The question here is at which strain along [001] under uniaxial stress the density of BaZrN2 (P4/nmm) reaches 5.92 g/cm³, within 0.01 g/cm³. I answered it with r2SCAN+rVV10 calculations in VASP 6.6.1. Keep in mind that we can run it at -1.5, 0, +1.5 and +3 %, and at no other setting.

The first run was at 0 %, with a result of 5.88 g/cm³.

Up to now the value is too low. It is known that stretching a crystal usually lowers its density. Following that, the search moves on to -1.5 %, where the result is 5.93 g/cm³. That meets the target within the tolerance, so there was no need to go further. In all, the search used two runs.